### Finding a crystal with a target Young's modulus among crystals of space group Fm-3m

The question is which of 11 crystals of space group Fm-3m has a Young's modulus of 190.9 GPa, within 8.0 GPa. The Young's modulus is calculated for one candidate at a time with PBE in VASP. From earlier calculations, the mean nearest-neighbour distance of each candidate is already known:

| candidate | mean nearest-neighbour distance (Å) |
|---|---|
| K2AlAgCl6 | 2.63 |
| Li3P | 2.57 |
| Cs2NaInF6 | 2.37 |
| Sr6BiAsN2 | 2.81 |
| K2MgZnF6 | 2.20 |
| Li6MnCl8 | 2.56 |
| Na3Li | 3.47 |
| Ba2ZrPbO6 | 2.29 |
| BaSrNb2O6 | 2.22 |
| Sr2HfTiO6 | 2.16 |
| FeCo3 | 2.44 |

Among crystals of space group Fm-3m, the earlier results show a trend: a larger mean nearest-neighbour distance mostly comes with a lower Young's modulus. This tells us where to look.

For the first calculation I took Sr6BiAsN2. The result is 89.0 GPa. That is too low, so the next candidate should have a smaller mean nearest-neighbour distance: Cs2NaInF6, with 2.37 Å. It gives 43.1 GPa. Cs2NaInF6 does not follow the rule of thumb: its result is further from the target. So other factors besides the mean nearest-neighbour distance play a role. Since the result is too low, I moved to a crystal with a smaller mean nearest-neighbour distance, namely Sr2HfTiO6 (2.16 Å), which gives 249.0 GPa. Drawing a straight line through the last two points, the target corresponds to a mean nearest-neighbour distance near 2.22 Å. The nearest remaining crystal is BaSrNb2O6 (2.22 Å), which gives 220.6 GPa. Too high, so the next choice is Ba2ZrPbO6, whose mean nearest-neighbour distance is larger at 2.29 Å. The result is 185.7 GPa. With this result the crystal counts as a match for 190.9 GPa, and no further candidates need to be checked.